# Finding a crystal with a chosen maximum atomic spin moment among crystals that contain vanadium

Among 12 crystals that contain vanadium, we search for one whose maximum atomic spin moment is 0.240 μB within 0.050 μB. The candidates are calculated one by one with LDA, using GPAW 26.7.0 with local orbitals. Structural relaxation was done beforehand with PBE+D3(BJ). We start from results that are already available. Earlier calculations give the following values of density of states near the Fermi level for the candidates.

```
candidate  structure  DOS within 0.2 eV of the Fermi level (states/eV per atom)
VMoS4          P-6m2                                                      0.514
VAlTe4         P-6m2                                                      0.760
VGaTe4         P-6m2                                                      0.960
ScVSe2O2       P-6m2                                                      0.687
VInTe4          P2/m                                                      0.774
VSeS           P-6m2                                                      1.022
VSe2       CdI2 type                                                      0.798
TiVTe2S2        P3m1                                                      0.682
VTe2       CdI2 type                                                      0.919
VPtSe4          P2/m                                                      0.509
VPtTe4          P2/m                                                      0.656
VSnSe4         P-3m1                                                      0.468
```

In crystals that contain vanadium, as earlier results show, the maximum atomic spin moment mostly decreases as the density of states near the Fermi level becomes higher. This served as our guide in the search.

For VGaTe4, the first candidate, the calculated maximum atomic spin moment is 0.073 μB.

To bring the value up, we take VTe2, which has a lower density of states near the Fermi level (0.919 states/eV per atom). This gives 0.004 μB.

The result for VTe2 moved away from the target, against the rule of thumb, so the density of states near the Fermi level is not all that counts. We continue the search. To bring the value up, we take VInTe4, which has a lower density of states near the Fermi level (0.774 states/eV per atom). This gives 0.003 μB.

VInTe4 did not behave as the rule of thumb predicts, so the density of states near the Fermi level is not all that counts. The search continues from here. Since the value is too low, the next choice is TiVTe2S2, with a lower density of states near the Fermi level of 0.682 states/eV per atom. Its result is 0.246 μB.

This is within the tolerance of the target value, so this crystal is the one we wanted and no further candidates need to be checked.